Search among crystals that contain germanium for a target effective electron mass

Calculations with rev-vdW-DF2 in CP2K are made for one candidate at a time to find which of 14 crystals that contain germanium has an effective electron mass of 0.286 mₑ to within 0.010 mₑ. Earlier calculations give the following values of band gap for the candidates.

| candidate | structure | band gap (eV) |
|---|---|---|
| ScGe2SbTe5 | P3m1 | 0.42 |
| Cd4SiGeO8 | P2/m | 0.63 |
| GeSn3O4 | C2/m | 1.68 |
| BaGeCl4 | P4/nmm | 2.96 |
| SiGe4PbN8 | C2/m | 0.52 |
| Ge4SeS3 | R3m | 0.43 |
| Ge3SnTe2Se2 | Pm | 0.43 |
| Ge2TeS | Cm | 0.75 |
| Ge4SnTe4S | R3m | 0.58 |
| GeO2 | P4_12_12 | 3.21 |
| AlGeTe3 | P-31m | 0.83 |
| GeSnS2 | Pmc2_1 | 1.02 |
| Ge2SeS | Pmn2_1 | 0.88 |
| Hf3GeO8 | Cmmm | 2.35 |

In earlier results for crystals that contain germanium, band gaps and effective electron masses mostly moved in the same direction: a larger band gap, a larger effective electron mass. This trend guides the selection here.

First candidate: Ge3SnTe2Se2. Calculated effective electron mass: 0.238 mₑ. This is too low, so a crystal with a larger band gap is next: AlGeTe3, with 0.83 eV. It gives 0.094 mₑ. The result for AlGeTe3 moved away from the target, against the rule of thumb. Band gap is therefore not the only factor. The search continues. Since the result is below target, Hf3GeO8 is chosen for its larger band gap of 2.35 eV. It gives 0.552 mₑ. A straight line through the last two results puts the target at a band gap of about 1.47 eV. Of the remaining candidates, GeSn3O4 (1.68 eV) is nearest. It gives 0.378 mₑ. Linear estimate from the last two points: band gap about 1.33 eV. The closest remaining candidate is GeSnS2, at 1.02 eV, which yields 0.306 mₑ. The last two results, joined by a straight line, point to a band gap of roughly 0.84 eV. Next: Ge2SeS (0.88 eV), result 0.291 mₑ. The search ends here with this crystal. Total: six runs.